At which pressure does the band gap of Al2GaInO6 (R3) come to 4.221 eV, within 0.020 eV? We answer this with calculations using rSCAN in GPAW 26.7.0. We took the crystal structures as relaxed beforehand with PBEsol. Only the settings 0, 2.5, 5 and 7.5 GPa were available for the calculations.

We start at 2.5 GPa, which gives 4.036 eV. Since the value is too low and one run leaves the direction open, we add a run at 7.5 GPa, giving 4.232 eV. With this result inside the tolerance, we can stop the search. Interpolation between the runs puts the point of exactly 4.221 eV at about 7.22 GPa.